## Setting the density of Zr (hcp) by varying the pressure

We ask at which pressure the density of Zr (hcp) reaches 9.44 g/cm³, within 0.10 g/cm³. We answer this with PBEsol calculations in the unnamed code. Calculations are available only at -2, -1, 0, 1.8, 4.2, 9, 18, 30, 45 and 60 GPa.

We start at 0 GPa. This gives 6.74 g/cm³.

The current result is too low. It is known that pressure raises the density. This points to 4.2 GPa, which yields 7.02 g/cm³.

The last two runs define a straight line. This line meets the target at about 40.5 GPa. We use 45 GPa, the nearest available setting, and obtain 9.10 g/cm³.

The last step approached the target without reaching it. We push on to 60 GPa and obtain 9.67 g/cm³.

Between 45 GPa and 60 GPa, two neighbouring settings, the result passes the target of 9.44 g/cm³. Both results lie outside the tolerance. With 9.67 g/cm³, 60 GPa is the closer of the two. The target would be reached at roughly 53.9 GPa on a straight line.

The runs described above are collected below in the order performed.

```
pressure (GPa),density (g/cm³)
0,6.74
4.2,7.02
45,9.10
60,9.67
```